The elastic constant C12 of crystals that contain selenium and a search for a target value

This search covers 15 crystals that contain selenium. The target elastic constant C12 is 28 GPa, with a tolerance of 2 GPa. One candidate at a time is calculated with LDA, using VASP 6.6.1. For each candidate, earlier calculations provide the mean nearest-neighbour distance. The table collects these values.

```json
[
  {"candidate": "Sc2SeO2", "structure": "I4/mmm", "mean nearest-neighbour distance (Å)": 2.2506},
  {"candidate": "HfSe2", "structure": "CdI2 type", "mean nearest-neighbour distance (Å)": 2.6370},
  {"candidate": "Ag2Se", "structure": "antifluorite", "mean nearest-neighbour distance (Å)": 2.6918},
  {"candidate": "Be3CdSe3S", "structure": "R3m", "mean nearest-neighbour distance (Å)": 2.2183},
  {"candidate": "CsKMgSe2", "structure": "P-4m2", "mean nearest-neighbour distance (Å)": 2.9342},
  {"candidate": "NaMoSe3", "structure": "cubic perovskite", "mean nearest-neighbour distance (Å)": 2.6575},
  {"candidate": "Cd2Sn2Se3S", "structure": "R3m", "mean nearest-neighbour distance (Å)": 2.8062},
  {"candidate": "LaY3Se4", "structure": "Pm-3m", "mean nearest-neighbour distance (Å)": 2.8724},
  {"candidate": "ZnCdSeS", "structure": "R3m", "mean nearest-neighbour distance (Å)": 2.3751},
  {"candidate": "Hg6TeSe3S2", "structure": "P3m1", "mean nearest-neighbour distance (Å)": 2.5943},
  {"candidate": "BeSe", "structure": "zinc blende", "mean nearest-neighbour distance (Å)": 2.2054},
  {"candidate": "ZnSe", "structure": "zinc blende", "mean nearest-neighbour distance (Å)": 2.4165},
  {"candidate": "SrSe", "structure": "rock salt", "mean nearest-neighbour distance (Å)": 3.0674},
  {"candidate": "ZnSe", "structure": "P4/nmm", "mean nearest-neighbour distance (Å)": 2.4815},
  {"candidate": "NaYSe2", "structure": "R-3m", "mean nearest-neighbour distance (Å)": 2.8546}
]
```

Within crystals that contain selenium, crystals with a larger mean nearest-neighbour distance mostly show a lower elastic constant C12. This comes from earlier results. It guides which candidate we try. We start with LaY3Se4. The calculation gives 20 GPa. This is below the target. A smaller mean nearest-neighbour distance should help. Cd2Sn2Se3S has a mean nearest-neighbour distance of 2.8062 Å, and its result is 51 GPa. A straight line through the last two results puts the target at a mean nearest-neighbour distance of about 2.8553 Å. Among the remaining candidates, NaYSe2 comes nearest, at 2.8546 Å. It gives 27 GPa. This is within the tolerance of the target. This crystal is the one we were looking for.